At what share of Si replaced by Zr is the bulk modulus of SiS2 (CdI2 type) 48.3 GPa, to within 0.5 GPa? We find out with r2SCAN+D3(BJ) calculations in VASP 6.6.1. Runs are possible only at 0, 25, 50, 75 and 100 %.

Starting at 25 %, the calculation returns 42.9 GPa. The result falls short of the target. With one run the direction is unknown, so the next run uses 50 %, which gives 39.7 GPa. The result moves further from the target, so we switch to the other side and run at 0 %. It yields 48.4 GPa. The value falls within the tolerance. No further run is needed. Interpolation between the runs gives about 0.5 % for exactly 48.3 GPa.

The table below lists all runs in the order in which they were made.

\begin{tabular}{lr}
\hline
share replaced (\%) & bulk modulus (GPa) \\
\hline
25 & 42.9 \\
50 & 39.7 \\
0 & 48.4 \\
\hline
\end{tabular}